Finding the biaxial strain in the (001) plane that gives Si3Sn2 (Cm) a chosen density

The task is to find the biaxial strain in the (001) plane at which Si3Sn2 (Cm) has a density of 4.34 g/cm³, give or take 0.01 g/cm³. We use PBEsol in VASP and try one setting after another. Only -2, -1, 0, +1 and +2 % are available as settings for the runs, and any answer must be chosen from among them.

A first run at 0 % gives us 4.25 g/cm³. With a value that is too low, we can use what physics tells us to pick the next setting. In this case stretching a crystal usually lowers its density, which points toward -1 %, and that setting gives 4.30 g/cm³. If we draw a straight line through the two most recent results, it meets the target near -1.8 %. We therefore run at -2 %, the closest available setting, and get 4.34 g/cm³. This is close enough to 4.34 g/cm³ to count as a match, so no further runs are needed. In total we made three runs.